The uniaxial stress of Ge7Pb (P3m1) depends on the strain along [0001] under uniaxial stress. Runs with SevenNet-0 in SevenNet 0.13.0 are used to find where it comes to 0.604 GPa, within 0.060 GPa. Runs can only be done at -2, -1, +1 and +2 %. Nothing in between is available.

The first run, at +1 %, gives 0.277 GPa.

So far the result is too low. It is known that more stretching needs more tensile stress. This points to +2 % as the next setting, and it gives 0.575 GPa. That is close enough to the target of 0.604 GPa, so the search stops here after two runs.